## The mean nearest-neighbour distance of Cd4Te3Se (R3m) as a function of biaxial strain in the (10-10) plane: locating a target value

At which biaxial strain in the (10-10) plane does Cd4Te3Se (R3m) reach a mean nearest-neighbour distance of 2.7434 Å, within 0.0010 Å? We determine this by bond-order calculations with LAMMPS. No settings other than 0, +1, +2 and +3 % can be used for a run.

The starting point is 0 %, with a result of 2.7289 Å.

Known from physics: stretching a crystal usually moves its atoms apart. With the current value too low, the search moves to +1 % and obtains 2.7341 Å.

A straight line through the two latest points gives about +2.8 %. We run the nearest available setting, +3 %, and get 2.7457 Å.

The target lies between the results at +1 % and +3 %, so we try +2 %, which lies between them. It gives 2.7397 Å.

No available setting meets the tolerance. The target of 2.7434 Å falls between the results for the neighbouring settings +2 % and +3 %, yet both miss it by too much. Closest is +3 %, which gave 2.7457 Å. Interpolating linearly between the two results, the target would be reached at about +2.6 %.

The table below lists every run described above, in the order in which it was made.

```
strain (%),mean nearest-neighbour distance (Å)
0,2.7289
1,2.7341
3,2.7457
2,2.7397
```